Pressure and the density of WSi2 (I4/mmm)

This section determines the pressure at which the density of WSi2 (I4/mmm) reaches 10.306 g/cm³, within 0.030 g/cm³, using r2SCAN calculations in VASP. Runs can be carried out at 0, 5, 10 and 15 GPa, and at no other setting.

Starting at 0 GPa, the calculation returns 9.893 g/cm³. Physical reasoning fixes the next step. The present value is too low, and pressure raises the density, so the search continues with 10 GPa, giving 10.291 g/cm³. This is within the tolerance, and the search ends after two runs.